Tuning the density of Si5SnC6 (P3m1) by pressure

Runs with GFN1-xTB in tblite are used to pin down the pressure at which the density of Si5SnC6 (P3m1) equals 3.99 g/cm³, to within 0.01 g/cm³. For reference, the available settings are 0, 1.5, 3, 4.5 and 6 GPa, and no others.

First run at 0 GPa: 3.96 g/cm³. 1.5 GPa was chosen next because pressure raises the density and the last value was too low. It comes out at 3.98 g/cm³. That is within the tolerance of the target, so the search stops here after two runs.